The aim is to find the biaxial strain in the (100) plane at which CdSn2PbS4 (C2/m) has a volume per atom of 23.28 Å³, to within 0.03 Å³. The runs use PBEsol in VASP. We can only run the calculations at -2.25, -1.5, -0.75 and 0 %.

Run one is at −2.25 %. It gives 22.92 Å³. Because stretching a crystal usually gives it more volume and the current value is too low, the next setting to try is −1.5 %. This yields 23.08 Å³. The linear estimate from the last two runs puts the target near −0.56 %. We run at −0.75 %, the closest setting available, and get 23.22 Å³. We keep going in the same direction, to 0 %, since the last step did not go far enough. The result is 23.36 Å³. We end the search without a match. The neighbouring settings −0.75 % and 0 % bracket the target of 23.28 Å³, yet both miss the tolerance. −0.75 % comes closest, giving 23.22 Å³, and a linear estimate puts the target at about −0.43 %.